Using PBE+D3(BJ) in VASP 6.6.1, we look for the number of layers at which HfSe2 (CdI2 type) reaches an electron affinity of 5.02 eV, allowing a deviation of 0.01 eV. The calculations can only be run at the following settings: 1, 2, 3 and 4 layers.

The search begins at 3 layers, where the value is 5.06 eV.

Too high, then. To learn which way to go, a second run is made at 2 layers, and it gives 5.02 eV.

Since this lies within the tolerance, no further runs are needed. In total the search took two runs.